Task: find which of 9 point defects in crystals that contain sulfur has a change in volume per atom of -4.3 %, within 0.3 %. The change in volume per atom is calculated for one candidate at a time, with rSCAN in VASP.

Earlier calculations give the distance to the site's neighbours of each candidate:

| candidate | crystal structure | defect | mean distance to neighbours (Å) |
|---|---|---|---|
| Li4SeS | R-3m | 25% As | 2.5947 |
| Mg2ZnCdS4 | R-3m | 25% Cl | 3.0349 |
| Li2S | antifluorite | Cd-doped, cell of 48 atoms | 2.7158 |
| ZnS | zinc blende | 12.5% Br | 2.7969 |
| Ni3Pb2S2 | R-3m | Sb-doped, −1.5% biaxial strain in the (0001) plane, cell of 28 atoms | 2.6214 |
| K2SnAs2S6 | P-3 | 16.7% Cl | 2.8916 |
| TaInS2 | P-6m2 | Br-doped, cell of 36 atoms | 2.6345 |
| Cd3HgTe3S | P3m1 | 16.7% P | 2.5830 |
| CdS | rock salt | 25% Sb | 2.7641 |

Earlier results for point defects in crystals that contain sulfur show that a larger distance to the site's neighbours mostly goes with a larger change in volume per atom. This guides the choice.

Start: ZnS with 12.5% Br, with a change in volume per atom of 4.5 %.

The result is above target. We move to a smaller distance to the site's neighbours and pick Cd3HgTe3S with 16.7% P (2.5830 Å). Result: -4.1 %.

This is the crystal that was looked for. The search ends after two runs.